Question: at which biaxial strain in the (0001) plane does the density of ZrTa5C6 (P-3m1) reach 13.031 g/cm³, within 0.020 g/cm³? I answer it with PET-OMat-S calculations in UPET 0.3.1. The settings available to me are -3, -2, -1 and 0 %, and no others.

Starting point: 0 %, giving 12.869 g/cm³. The last result is too low, and stretching a crystal usually lowers its density. I therefore chose -1 % as the next setting. Result: 13.026 g/cm³. That is inside the tolerance, and I need no further runs.